Finding the pressure that gives Cu3SbP (P-6m2) its wanted lattice parameter c

At which pressure does the lattice parameter c of Cu3SbP (P-6m2) reach 6.64 Å, within 0.01 Å? Calculations with PBEsol in VASP 6.6.1 answer this. Only the settings 0, 5, 10 and 15 GPa are available for a run, and the search stays within them.

The first run, at 15 GPa, gives 6.57 Å.

At this point the value is too low. The next run uses 5 GPa, because pressure usually shortens the lattice parameters, and it gives 6.64 Å.

This meets the target of 6.64 Å within the tolerance, after two runs in total.